Here I try to find, out of 10 crystals that contain zirconium, one whose minimum direct gap is 2.808 eV within 0.100 eV. Each candidate is calculated separately with PBE in GPAW. I list below the formation energy of each candidate, as known from earlier calculations.

```json
[
  {"candidate": "SrZr2SnO6", "structure": "P4/mmm", "formation energy (eV/atom)": -2.79},
  {"candidate": "ZrHf3Se8", "structure": "Pmm2", "formation energy (eV/atom)": -1.04},
  {"candidate": "SrZrO3", "structure": "P4mm", "formation energy (eV/atom)": -3.26},
  {"candidate": "ZrHfGeO6", "structure": "P3m1", "formation energy (eV/atom)": -2.54},
  {"candidate": "ZrSiO4", "structure": "P-6m2", "formation energy (eV/atom)": -2.98},
  {"candidate": "Sr2ZrTiO6", "structure": "Pmna", "formation energy (eV/atom)": -3.19},
  {"candidate": "ZrSnPb2O6", "structure": "I4/m", "formation energy (eV/atom)": -1.94},
  {"candidate": "ZrSiO4", "structure": "F-43m", "formation energy (eV/atom)": -2.99},
  {"candidate": "ZrHfPb2O6", "structure": "Fm-3m", "formation energy (eV/atom)": -2.45},
  {"candidate": "ZrSiO4", "structure": "C222_1", "formation energy (eV/atom)": -2.94}
]
```

My choice was guided by earlier results for crystals that contain zirconium. In these, a higher formation energy mostly comes with a smaller minimum direct gap. ZrSiO4 (C222_1) comes first, and its minimum direct gap is 4.746 eV. Too high, so next comes ZrHfPb2O6 with a higher formation energy of -2.45 eV/atom, giving 2.359 eV. The last two results, joined by a straight line, suggest a formation energy of about -2.54 eV/atom. I take ZrHfGeO6 (-2.54 eV/atom) as the nearest candidate left and get 2.226 eV. The result for ZrHfGeO6 moved away from the target, against the rule of thumb, so the formation energy is not all that counts. I continue the search. To bring the value up, I pick SrZr2SnO6, with a lower formation energy (-2.79 eV/atom), and get 2.848 eV. This crystal meets the target of 2.808 eV, which ends the search.